Crystals that contain tungsten: a search on Young's modulus

This page tracks a search among 14 crystals that contain tungsten. The goal is a Young's modulus of 123.5 GPa, give or take 20.0 GPa. Candidates are calculated one by one with PBE in VASP. The table below shows the volume per atom for each candidate. These values come from earlier calculations.

\begin{tabular}{lrr}
\hline
candidate & structure & volume per atom (Å³) \\
\hline
WSi2 & P6\_222 & 13.62 \\
NbW2Mo3 & Cmm2 & 16.25 \\
Ta2WSi6 & C222 & 14.32 \\
Cs2WCl6 & Fm-3m & 32.58 \\
WMoC & P2\_1/c & 12.59 \\
Ca2CrWO8 & I-4m2 & 14.90 \\
HfWMo2N4 & P2/m & 10.54 \\
WSn2 & P6\_222 & 19.94 \\
WN & NiAs type & 10.24 \\
TiWC & P3m1 & 12.64 \\
PtW3 & Cu3Au type & 15.87 \\
WMo & CsCl type & 15.98 \\
WMo3N4 & P-6m2 & 10.17 \\
TiWN & P31m & 12.22 \\
\hline
\end{tabular}

In earlier results for crystals that contain tungsten, candidates whose volume per atom is larger mostly have a Young's modulus that is lower. We rely on this when choosing. We start with WSi2. The result is 361.9 GPa. The result is above the target. The next candidate should have a larger volume per atom. We take WSn2, whose volume per atom is 19.94 Å³, and get 169.0 GPa. This is too high. So we pick a crystal with a larger volume per atom: Cs2WCl6, at 32.58 Å³. It gives 11.1 GPa. After three runs, the search ends without a match. The results point to a volume per atom between 19.94 Å³ and 32.58 Å³ for the wanted crystal. No candidate left to try has a volume per atom in that window. The nearest value came from WSn2, with 169.0 GPa.